The biaxial strain in the (0001) plane is adjusted until the in-plane stress of MgCdSn2O6 (R3) lies within 0.30 GPa of 2.65 GPa. Each run uses SevenNet-0+D3(BJ) as implemented in SevenNet 0.13.0. Runs could be carried out at -1, -0.5, +0.5 and +1 % and at no other setting.

Starting at +0.5 %, the calculation returns 1.42 GPa. The value obtained so far was too low. It is known that more stretching needs more tensile stress. The next run therefore used +1 %, on the side this points to. It gave 2.82 GPa. This value is within the tolerance. The search ends after two runs.